## Thickness of a hydrogen-capped film with (111) faces required for a target ionisation energy in C (diamond)

For C (diamond), runs with HSE06 in Quantum ESPRESSO 7.5 were used to locate the thickness of a hydrogen-capped film with (111) faces that gives an ionisation energy of 4.664 eV ± 0.030 eV. All calculations start from structures previously relaxed with r2SCAN. The search is restricted to the computed settings, namely 4.1, 6.2, 8.2 and 10.3 Å.

The search begins at 8.2 Å, where the result is 4.181 eV.

The result lies below the target. To establish the direction, a second calculation is performed at 6.2 Å, which yields 4.356 eV.

The previous step approached the target without reaching it. A run further on, at 4.1 Å, yields 4.673 eV.

This is within the tolerance, and the search ends here.